The aim is to find the pressure at which the density of LiNbO3 (R-3c) reaches 4.91 g/cm³, to within 0.01 g/cm³. This is answered with PBEsol calculations in VASP 6.6.1. Only the settings 0, 2.5, 5 and 10 GPa are available for these runs.

A first calculation at 2.5 GPa returns 4.72 g/cm³. It is known that pressure raises the density. With the present value too low, the search therefore moves to 10 GPa, which returns 4.91 g/cm³. This is within tolerance of the target, so the search ends here.